Which pressure yields a volume per atom of 12.47 Å³ (within 0.03 Å³) for RbLiTa2O6 (Fm-3m)? We answer with PBEsol calculations in VASP. The set of possible settings consists of 0, 2.5, 5, 7.5 and 10 GPa and nothing in between.

The first run, at 0 GPa, gives 12.63 Å³. We know that pressure lowers the volume per atom. With the current value too high, this points to 2.5 GPa, which yields 12.48 Å³. With this run the target 12.47 Å³ is met within the tolerance. The search is complete after two runs.